**The volume per atom of RbKCd2O3 (R-3m) versus the pressure, and where it meets the target**

Here the goal is a volume per atom of 23.84 Å³ for RbKCd2O3 (R-3m), within 0.30 Å³, and the setting to vary is pressure. All runs use PBE in VASP 6.6.1. As for the grid, it covers 0, 1, 2 and 3 GPa and nothing in between, since no other settings could be run.

First try: 0 GPa, which gives 29.86 Å³. So far the result is too high, and pressure lowers the volume per atom. That points to 1 GPa, and running it gave 27.06 Å³. From a linear estimate through the last two runs, the target should be near 2.1 GPa. The closest available setting, 2 GPa, gives 25.29 Å³. The last two results, joined by a straight line, hit the target at roughly 2.8 GPa. So next is 3 GPa, giving 24.00 Å³. That matches 23.84 Å³ within tolerance, so the search is done.

If you want to check the numbers, every run is in the table below, in the order of the steps above.

```
pressure (GPa)  volume per atom (Å³)
0                              29.86
1                              27.06
2                              25.29
3                              24.00
```